To identify which of 15 crystals of three elements reaches a minimum direct gap of 3.709 eV within 0.100 eV, the minimum direct gap is calculated candidate by candidate with PBEsol as implemented in VASP. Prior to these calculations, the structures were relaxed with PBE. Known values of the mean atomic mass for the candidates are collected in the following table.

```
candidate         mean atomic mass (u)
HfSnO4 (P2/c)                       60
PbZrO3 (Amm2)                       69
Mg3Cd5O8 (Pm)                       48
Mg4Bi2O9 (P-3c1)                    44
In7AsP6 (Imm2)                      76
NbBrO2 (P4/mmm)                     51
LuScO3 (R-3c)                       54
PbZrO3 (P4mm)                       69
Zn5Ge3O8 (Pm)                       42
SiGeO4 (Cc)                         27
Na3AuI4 (R-3m)                      97
Cs2SnI6 (Fm-3m)                    127
GaBO3 (R-3c)                        26
Si2SnC3 (P3m1)                      35
ZnHgS2 (Cm)                         83
```

The choice of candidates was guided by earlier results for crystals of three elements, according to which those with a higher mean atomic mass mostly show a smaller minimum direct gap.

For PbZrO3 (Amm2), the first crystal calculated, the minimum direct gap comes out as 2.835 eV. To raise the result, a crystal with a lower mean atomic mass is selected: NbBrO2 (51 u). Its calculation yields 1.451 eV. The value for NbBrO2 does not follow the rule of thumb and lies further from the target. Other factors besides the mean atomic mass must therefore play a role, and the search goes on. To raise the result, a crystal with a lower mean atomic mass is selected: GaBO3 (26 u). Its calculation yields 3.737 eV. This crystal meets the target within the tolerance and is thus the one being looked for.